## The pressure at which Cs2NaAuCl6 (I4/mmm) reaches a target band gap

We look for the pressure at which the band gap of Cs2NaAuCl6 (I4/mmm) reaches 0.463 eV within 0.030 eV, and answer this with PBE calculations in GPAW. The available settings are 0, 1.5, 3 and 6 GPa, and no others.

A first calculation at 0 GPa gives 1.065 eV. A first result above the target at the outermost setting leaves only one direction open. The search therefore turns to 3 GPa and finds 0.712 eV.

From a linear estimate through the last two runs, the target lies at about 5.1 GPa. The closest setting we can use is 6 GPa, which gives 0.467 eV. With this value inside the tolerance, no further run is needed.

For reference, the table below collects every run from the preceding paragraphs in chronological order.

| pressure (GPa) | band gap (eV) |
|---|---|
| 0 | 1.065 |
| 3 | 0.712 |
| 6 | 0.467 |